How we set the transverse strain of Sr3Hf2O7 (I4/mmm) by changing the strain along [110] under uniaxial stress

What we set out to find was the strain along [110] under uniaxial stress that brought the transverse strain of Sr3Hf2O7 (I4/mmm) to -0.28 % within 0.06 %, using SevenNet-l3i5 calculations in SevenNet. Only the settings -2, -1, +1 and +2 % are admissible for the calculations.

The first run, at +2 %, gave -0.54 %.

Since a crystal that is stretched in one direction usually shrinks across it, and our value was too low, we went to +1 % next. It came out at -0.27 %. That landed within the tolerance, which ended the search.